The search looks for the biaxial strain in the (0001) plane that brings the strain normal to the plane of KNbO3 (R3m) to 1.27 % within 0.10 %, using r2SCAN calculations in the unnamed code. The available settings are -2, -1, +1 and +2 %. Runs at other settings are not possible.

At +1 %, the first calculation gives −0.50 %.

The value is too low, and a crystal that is stretched in a plane usually gets thinner across it. The next setting is therefore −2 %, with a result of 1.22 %.

With this result inside the tolerance, the search for 1.27 % is complete.